A search among crystals of space group I4/mmm for a prescribed elastic constant C44

Using UPET at the PET-MAD-S 1.6 level, we calculate the elastic constant C44 of 11 crystals of space group I4/mmm one at a time until a value of 72.6 GPa, within 4.0 GPa, is found.

The mean nearest-neighbour distance of each candidate, known from earlier calculations, is listed below.

| candidate | mean nearest-neighbour distance (Å) |
|---|---|
| Ta3Nb2 | 2.868 |
| In3AsP2 | 2.740 |
| InPb2 | 3.401 |
| Na2Li3F5 | 1.999 |
| Nb2V3C5 | 2.103 |
| RbI3 | 3.414 |
| Al4CuMo | 2.580 |
| Sc2InN3 | 2.228 |
| ZnCd2N2 | 2.059 |
| Al3W2 | 2.671 |
| InCuSn | 2.810 |

The choice of candidates is guided by the observation, from earlier results for crystals of space group I4/mmm, that a larger mean nearest-neighbour distance tends to coincide with a lower elastic constant C44.

The search starts with RbI3, yielding 1.9 GPa. The result is below the target, so Al3W2, with a smaller mean nearest-neighbour distance of 2.671 Å, is calculated next and gives 101.3 GPa. The last two results, joined by a straight line, point to a mean nearest-neighbour distance of about 2.886 Å. Among the candidates left, Ta3Nb2 is nearest, with 2.868 Å, and gives 26.9 GPa. From a linear estimate through the last two points, the target should lie at a mean nearest-neighbour distance of approximately 2.747 Å. We therefore calculate In3AsP2 (2.740 Å), the nearest remaining candidate, obtaining 33.3 GPa. The search concludes without identifying a suitable crystal. The data gathered so far, together with the search criterion, place the required mean nearest-neighbour distance in the range 2.671 Å to 2.740 Å, yet no candidate still awaiting calculation lies in this range. The nearest value, 101.3 GPa, belongs to Al3W2.